**Selecting from crystals of four elements by their volumes per atom**

The search concerns 10 crystals of four elements, and the goal is a volume per atom of 30.49 Å³, within 0.70 Å³. With PBE in GPAW 26.7.0, the candidates are calculated one at a time.

Already available for all candidates is the mean atomic mass, listed in the following table.

```
candidate	structure	mean atomic mass (u)
Cd3HgSeS3	P3m1	89.12
YCoCuP2	I-4m2	54.67
KTi2BiO6	P4/mmm	43.98
CsSnI2Cl	Pmmm	108.17
Sr2TiPbO6	I4/m	52.63
Cs2CdHgCl6	Fm-3m	79.15
Zr2TiNbSi4	Pmmm	54.45
GaIn3Sb2As2	P3m1	100.94
TiCoPtMo	F-43m	99.46
RbScNiN2	P-4m2	43.43
```

Previous results for crystals of four elements indicate that a higher mean atomic mass mostly comes with a larger volume per atom. Candidates are chosen with this in mind. The search starts with RbScNiN2. Its volume per atom is 18.75 Å³. Below the target as it is, this result calls for a crystal with a higher mean atomic mass. The choice falls on Cs2CdHgCl6, with 79.15 u, which gives 30.75 Å³. Since this falls within the tolerance, the search is complete and this crystal is the answer.